Among 10 crystals that contain niobium, we want one with a volume per atom of 15.81 Å³, accepting a deviation of up to 0.20 Å³. The candidates are run one by one with PBEsol in VASP 6.6.1. Below is the mean atomic mass of each candidate, which is available before any of the new calculations.

```
candidate	structure	mean atomic mass (u)
Nb3Pt	Pm-3n	118.4
HfNbV2O8	Pmmm	41.8
NbVC2	R3m	42.0
Hf2NbMoN4	P-6m2	75.2
NbWMo5	Fmm2	108.1
NbW6	Fmmm	170.8
ZrNbCN	P4/mmm	52.5
LiNbFeBiO6	Pm	46.1
HfTi2NbSi4	Pmmm	59.9
TaNb2VO8	C222	45.5
```

We let earlier results guide the search. For crystals that contain niobium, those with a higher mean atomic mass have mostly shown a larger volume per atom.

Our first calculation was for Nb3Pt. Its volume per atom is 16.85 Å³. Since the value is too high, we picked NbWMo5, which has a lower mean atomic mass of 108.1 u. The result is 15.67 Å³. This is within the tolerance, so this crystal is the one sought.